Calculations with r2SCAN in the unnamed code serve to locate the biaxial strain in the (11-20) plane at which Zn3CdSe2S2 (R3m) reaches a minimum direct gap of 1.809 eV, within 0.009 eV. Only the settings -1.2, 0, +1.2 and +2.4 % were available for the runs.

Starting at 0 %, the calculation gives 1.792 eV. The result lies below the target. To find out which way to move, the next run is made at +1.2 %, which gives 1.649 eV. Moving the wrong way, the value drifted from the target, so the search turns to −1.2 %, which gives 1.815 eV. This is within the tolerance, and the search ends after three runs.